Which of these 8 crystals that contain chromium has a net spin moment per atom of 1.5 μB, within 0.1 μB? I answered this with optB88-vdW calculations in SIESTA, one candidate after another. The crystal structures were relaxed beforehand with PBE, not with the method used here. For reference, here is the density of states near the Fermi level of every candidate from earlier calculations.

| candidate | DOS within 0.2 eV of the Fermi level (states/eV per atom) |
|---|---|
| BaCrSb2 (I4/mmm) | 0.76 |
| Ti4Cr2CN (P-3m1) | 0.63 |
| CrMoC2 (P4/mmm) | 0.51 |
| Cr2AsP (P-6m2) | 0.63 |
| Cr2GaCo (Heusler) | 1.15 |
| MnCrAlSb (P2_1) | 0.79 |
| ScCrB4 (Pmmm) | 0.23 |
| Hf4Cr2CN (P-3m1) | 0.62 |

I rely on a trend seen in earlier results for crystals that contain chromium: those with a higher density of states near the Fermi level mostly have a larger net spin moment per atom.

The first candidate is CrMoC2, and its net spin moment per atom comes out as 0.5 μB.

To bring the value up I go to a higher density of states near the Fermi level: Cr2GaCo at 1.15 states/eV per atom gives 1.5 μB.

This crystal meets the target within the tolerance, and I stopped after two runs.